The question is which biaxial strain in the (0001) plane brings the minimum direct gap of Si7SnC8 (P3m1) to 2.83 eV, within 0.02 eV. Calculations with RPBE in SIESTA answer it. These calculations start from structures relaxed with r2SCAN. The available settings are -1.6, -0.8, 0, +0.8 and +1.6 %. No others can be run.

The search starts at −0.8 %. The result is 2.60 eV. Too low. A probe at +0.8 % is needed to find the direction. It yields 2.76 eV. A straight line through the last two results points to roughly +1.50 %. The next run uses +1.6 %, the nearest setting. It yields 2.82 eV. This is close enough to 2.83 eV. The search is complete.

The runs are collected below. They are listed in the order they were carried out.

```
strain (%),minimum direct gap (eV)
-0.8,2.60
0.8,2.76
1.6,2.82
```